Among 8 point defects in crystals that contain arsenic, we want one whose maximum gap near the Fermi level is 0.392 eV, within 0.030 eV. The maximum gap near the Fermi level comes from rVV10 calculations in the unnamed plane-wave code, one crystal at a time. Earlier calculations give the distance to the site's neighbours of each candidate. The table lists them.

```
candidate  crystal structure                      defect  mean distance to neighbours (Å)
SbAs3Te6              P2_1/m   P-doped, cell of 40 atoms                           2.8533
BiSbAs2O8                 Pm  Si-doped, cell of 36 atoms                           1.6498
As2Te3                  C2/m  Al-doped, cell of 30 atoms                           2.7455
AsS2                    P2_1                    3.12% Te                           2.6657
Sn2AsPCl2                 Pm                       25% S                           2.5978
Ge2As2Te5              P-3m1  Sn-doped, cell of 36 atoms                           3.1281
As2S3                   C2/m   C-doped, cell of 30 atoms                           2.4519
GeAs2Te4                R-3m  Cl-doped, cell of 28 atoms                           3.0885
```

Earlier results for point defects in crystals that contain arsenic show a pattern. Those with a larger distance to the site's neighbours mostly have a smaller maximum gap near the Fermi level. This guides our choice.

1. We start with AsS2 with 3.12% Te. Its maximum gap near the Fermi level comes out as 0.949 eV.
2. The result is too high, so we go to a larger distance to the site's neighbours. The next candidate is P-doped SbAs3Te6 (distance to the site's neighbours 2.8533 Å). We get 0.254 eV.
3. We draw a straight line through the last two results. It points to a distance to the site's neighbours of about 2.8160 Å. The closest remaining crystal is Al-doped As2Te3 (2.7455 Å). Its result is 0.379 eV.

This value is close enough to 0.392 eV. We have found our crystal.